The task is to set the shear strain between [001] and [110] so that the minimum direct gap of Mg3ZnO4 (Pm-3m) is 4.27 eV, give or take 0.01 eV. We use r2SCAN calculations in VASP 6.6.1. Only the following settings are possible for the runs: 0, +1.2, +2.4 and +3.6 %.

We start at 0 %. The result is 4.32 eV. The search started at one end of the range, and the result was too high. That leaves only the settings on one side. I chose +1.2 % for the next run. The result was 4.27 eV. This result is within the tolerance. The search took two runs in total.